The goal was to find, among 13 crystals of space group P-6m2, a crystal with a maximum zone-centre phonon frequency without LO shift of 312 cm⁻¹, give or take 10 cm⁻¹. Candidates were calculated one by one with rVV10 in VASP.

The table gives the mean atomic mass of each candidate, known in advance.

| candidate | mean atomic mass (u) |
|---|---|
| TiMo3Se8 | 80.62 |
| CdZnS2 | 60.48 |
| TiMo3S8 | 49.35 |
| WTeS | 114.50 |
| NbWS4 | 67.50 |
| WMoSe4 | 99.28 |
| GaBP2 | 35.62 |
| NbSbSe4 | 88.43 |
| B2PN | 16.65 |
| TiMo3Te8 | 113.04 |
| NbWSe4 | 98.77 |
| MoTeSe | 100.84 |
| TaWS4 | 82.17 |

For crystals of space group P-6m2, earlier results suggested that a higher mean atomic mass usually meant a lower maximum zone-centre phonon frequency without LO shift, so the search followed that lead. The calculation for WMoSe4, the first candidate, gave 331 cm⁻¹. With the result too high, the next pick was MoTeSe, whose mean atomic mass was higher at 100.84 u. It gave 315 cm⁻¹. That was close enough to 312 cm⁻¹, so this crystal was the one the search had been looking for. It took two runs.